Which of 10 crystals of space group Pm reaches a mean nearest-neighbour distance of 2.5688 Å, within 0.0100 Å, is settled by calculation. With rev-vdW-DF2 in VASP, the candidates are treated one at a time. The following table lists the known mean atomic mass of every candidate.

| candidate | mean atomic mass (u) |
|---|---|
| Ge3PbSe3S | 86.76 |
| CdSn5O6 | 66.83 |
| TaWSe2S2 | 97.81 |
| Ge3SnSe2S2 | 69.83 |
| HfNb3Si4 | 71.19 |
| WMo3Te8 | 124.37 |
| Ti2Te5Se | 101.59 |
| TaSnSeS3 | 79.14 |
| NbW3Se8 | 106.35 |
| Ti4Te6SeS | 89.01 |

Earlier results for crystals of space group Pm show that those with a higher mean atomic mass mostly have a larger mean nearest-neighbour distance. This guides the choice of the next candidate.

1. For CdSn5O6, the first candidate, the calculation gives a mean nearest-neighbour distance of 2.1857 Å.
2. To bring the value up, we move to a higher mean atomic mass and take NbW3Se8, at 106.35 u. The calculation gives 2.5675 Å.

Its result lies within the tolerance of the target, so this is the crystal sought, found after two runs.